The question is which of 12 films with (001) faces has an ionisation energy of 4.70 eV, within 0.20 eV. The ionisation energy is calculated with HSE06 in Quantum ESPRESSO 7.5, one candidate at a time. Structural relaxation was done separately, with r2SCAN, prior to the calculations reported here. For each candidate the band gap is already known from earlier calculations, and these values are collected in the following table.

```
candidate     crystal structure    film  band gap (eV)
CaMoO4(001)              I4_1/a   8.5 Å            4.8
SiO2(001)                rutile   6.7 Å            4.3
BaO(001)              rock salt   8.4 Å            2.9
La3SiI5(001)                P-1   9.1 Å            1.0
SrS(001)              rock salt  17.9 Å            3.5
NaHS(001)                P2_1/m  11.6 Å            4.3
MgNb2S4(001)               Pnnm   8.4 Å            0.6
CaCl2(001)                 Pnnm   6.2 Å            5.9
CsAgCl2(001)               Cmcm  11.1 Å            4.1
ZrTiO4(001)                P2_1  15.3 Å            3.4
CaBr2(001)               rutile   8.8 Å            5.3
CdCl2(001)                 Pnnm   9.7 Å            3.6
```

For films with (001) faces, earlier calculations indicate that where the band gap is larger, the ionisation energy is mostly higher as well. This trend steers the search.

First to be calculated is CaMoO4(001), which comes out at 8.53 eV.

Since the result lies above the target, the next candidate should have a smaller band gap. The crystal La3SiI5(001), with 1.0 eV, gives 4.28 eV.

That is too low, so a crystal with a larger band gap is chosen next: BaO(001), whose band gap is 2.9 eV. It gives 3.84 eV.

For BaO(001) the result departed from the target against expectation, showing that the band gap is only part of the picture. The search carries on from here. To bring the result up, a crystal with a larger band gap is needed, and CdCl2(001), with a band gap of 3.6 eV, gives 8.22 eV.

A straight line through the last two results puts the target at a band gap of about 3.0 eV. Of the candidates left, ZrTiO4(001) comes nearest, at 3.4 eV, and gives 4.69 eV.

The result lies within the allowed deviation from the target, and this crystal ends the search.